The question is at which biaxial strain in the (001) plane the mean nearest-neighbour distance of Ba2TaFeO6 (P4/mmm) reaches 2.135 Å, within 0.001 Å, and PBE calculations in GPAW 26.7.0 are used to find it. The calculations can only be done at -3, -2, -1 and 0 %, not at values in between.

The first run, at -2 %, gives 2.147 Å. Because stretching a crystal usually moves its atoms apart, a result that is too high points toward -3 %. Running that setting gives 2.135 Å. The result is within the tolerance, which ends the search after two runs.